**Screening of films that contain indium by surface energy**

Among 10 films that contain indium, a crystal with a surface energy of 0.20 J/m², to within 0.02 J/m², was sought. Candidates were calculated one after another with PET-MAD-S 1.6, using UPET.

For each candidate, the mean nearest-neighbour distance obtained in earlier calculations is listed in the table that follows.

\begin{tabular}{lrrr}
\hline
candidate & crystal structure & film & mean nearest-neighbour distance (Å) \\
\hline
Sc2GaInN4(010) & P2\_1/m & 7.9 Å & 2.049 \\
GaIn4P5(100) & Imm2 & 4.1 Å & 2.418 \\
GaInAsN(11-20) & P3m1 & 7.6 Å & 2.069 \\
Cs2InAgF6(110) & Fm-3m & 12.7 Å & 2.305 \\
AlGaInSb3(11-20) & P3m1 & 4.4 Å & 2.650 \\
InBAsN(11-20) & R3m & 5.2 Å & 1.764 \\
InAuSn(110) & I4mm & 4.7 Å & 2.916 \\
Al2GaIn2Sb5(11-20) & R3m & 6.8 Å & 2.700 \\
GaIn3Te4(100) & I-42m & 4.1 Å & 2.888 \\
AlInSbN(11-20) & R3m & 5.9 Å & 2.096 \\
\hline
\end{tabular}

In earlier results for films that contain indium, crystals whose mean nearest-neighbour distance was larger mostly had a lower surface energy. Candidates were chosen with this in mind.

GaInAsN(11-20) was calculated first, and its surface energy was found to be 0.56 J/m². To lower the result, a candidate with a larger mean nearest-neighbour distance was selected, namely Cs2InAgF6(110) (2.305 Å). It gave 0.40 J/m². By a linear estimate from the two latest results, the target corresponds to a mean nearest-neighbour distance of about 2.600 Å. The closest remaining candidate, AlGaInSb3(11-20) at 2.650 Å, yielded 0.46 J/m². Contrary to the rule of thumb, the calculation for AlGaInSb3(11-20) led away from the target. The mean nearest-neighbour distance was therefore not a complete guide. As the value exceeded the target, the next candidate was GaIn3Te4(100), whose mean nearest-neighbour distance was larger at 2.888 Å. The result was 0.21 J/m². This result identified the crystal that had been sought, after four runs.